# Control of density in Sn2Pb3O7 (I4/mmm) by pressure

For Sn2Pb3O7 (I4/mmm), the pressure is varied until the calculated density equals 10.2 g/cm³ within 0.1 g/cm³. All runs use PBEsol in VASP 6.6.1. Only the following settings can be evaluated: 0, 5, 10 and 15 GPa.

The search begins at 0 GPa, which gives 9.3 g/cm³. The value so far is too low. Since pressure raises the density, the next run uses 10 GPa, which gives 9.9 g/cm³. The linear estimate based on the last two runs is approximately 15.0 GPa. The closest setting that can be used is 15 GPa, and it yields 10.2 g/cm³. The result is close enough to the target, and the search stops after three runs.

For reference, the complete set of runs is tabulated below in the sequence in which they were carried out.

```
pressure (GPa)	density (g/cm³)
0	9.3
10	9.9
15	10.2
```